The task is to find, among 14 point defects in crystals that contain aluminium, a crystal whose maximum gap near the Fermi level is 1.8 eV. A deviation of 0.1 eV is allowed. The calculations use LDA in GPAW 26.7.0, one crystal after another. Earlier calculations give the distance to the site's neighbours of each candidate. They are listed below.

```
candidate   crystal structure                                                              defect  mean distance to neighbours (Å)
Al2BiSb                   R3m                                          Te-doped, cell of 28 atoms                             2.75
Al2AsP                  P-4m2                                                              25% Te                             2.67
AlAgS2                   P3m1                                                            12.5% Te                             2.60
Al2In2As3P                R3m                                          Mg-doped, cell of 32 atoms                             2.53
Al4As3P                  Amm2                                          Te-doped, cell of 32 atoms                             2.67
Al3GaP4                    Cc                                                             6.25% C                             2.02
Ga3AlN4                 P-43m                                          Mg-doped, cell of 32 atoms                             2.02
AlN               zinc blende                                                            12.5% Co                             1.92
AlP                  wurtzite                                                            5.56% Sn                             2.53
AlGaSbAs                 P3m1  Ge-doped, −2% biaxial strain in the (0001) plane, cell of 36 atoms                             2.40
CsAlO2                  Fd-3m                                           N-doped, cell of 32 atoms                             1.82
Al4CO4                 Cmc2_1                                                             12.5% S                             2.20
GaAlP2                   P3m1                                          In-doped, cell of 36 atoms                             2.49
Al2CdS4                spinel                                          In-doped, cell of 28 atoms                             2.47
```

Earlier results for point defects in crystals that contain aluminium show that those with a larger distance to the site's neighbours mostly have a smaller maximum gap near the Fermi level. We use this to choose the next candidate.

1. For Mg-doped Al2In2As3P, the first candidate, we get 0.7 eV.
2. The value is below the target. The next candidate should have a smaller distance to the site's neighbours. We take Al4CO4 with 12.5% S, whose distance to the site's neighbours is 2.20 Å. The result is 1.8 eV.

So this is the crystal we wanted. The search took two runs.